Tuning the volume per atom of Al3Ga3Fe2 (P2/m) by biaxial strain in the (001) plane

The question was at which biaxial strain in the (001) plane the volume per atom of Al3Ga3Fe2 (P2/m) reached 16.17 Å³, within 0.01 Å³. I answered it with calculations using PET-OMat-S in UPET. The set of settings open to calculation was 0, +0.5, +1 and +1.5 %, and nothing else.

At 0 %, the first result was 15.88 Å³.

With the result too low, I used the fact that stretching a crystal usually gives it more volume to pick the side of the next step. +1 % gave 16.08 Å³.

A straight line through the last two runs reached the target at about +1.45 %. The nearest available setting was +1.5 %, which gave 16.17 Å³.

That was within the tolerance of the target, so the search stopped there.